Among 9 films that contain silicon, one with a work function of 4.7 eV within 0.1 eV is sought. Each candidate is calculated separately using PBE in the unnamed code. The following table gives the mean nearest-neighbour distance of every candidate. These values come from earlier calculations.

| candidate | crystal structure | film | mean nearest-neighbour distance (Å) |
|---|---|---|---|
| BaSrSi4(110) | C222_1 | 20.0 Å | 2.6730 |
| ZrTi2NbSi4(010) | – | 14 Å, Nb at the surface | 2.5183 |
| TaSi2(0001) | P6_222 | 13.2 Å | 2.5899 |
| WSiGe(110) | I4mm | 9.3 Å | 2.5620 |
| Ni2Si(110) | antifluorite | 5.6 Å | 2.2633 |
| HfVSi4(010) | Amm2 | 8.9 Å | 2.4898 |
| VSiGe(110) | F222 | 8.2 Å | 2.4843 |
| YNbBe2Si2(11-20) | P-3m1 | 5.6 Å | 2.4049 |
| Si9Pb(11-20) | R3m | 4.0 Å | 2.3650 |

The choice was guided by earlier results for films that contain silicon, in which a larger mean nearest-neighbour distance mostly comes with a smaller work function.

The search begins with BaSrSi4(110), which gives 3.4 eV. The value is under the target. Next is Si9Pb(11-20), whose mean nearest-neighbour distance is smaller, at 2.3650 Å. The result is 4.2 eV. Too low a value calls for a smaller mean nearest-neighbour distance. The next candidate, Ni2Si(110) with 2.2633 Å, gives 4.7 eV. The search ends here, as this crystal fits the target. In total, three runs were made.